# Adjustment of strain along [110] under uniaxial stress to meet a band gap specification for ZrHfTi2O8 (P422)

Target: a band gap of 2.844 eV for ZrHfTi2O8 (P422), within 0.005 eV. The setting varied is strain along [110] under uniaxial stress, and the band gap is calculated with LDA using SIESTA. The crystal structures had been relaxed with r2SCAN before these calculations. Only the following settings can be checked: -4.5, -3, -1.5 and 0 %.

A first calculation at −3 % returns 2.796 eV. That is too low, and one run does not show which way to go. A second run at −4.5 % gives 2.747 eV. A straight line through the last two runs reaches the target at about −1.5 %. The nearest available setting is −1.5 %, which gives 2.846 eV. The result meets the target (2.844 eV) within tolerance. Search complete.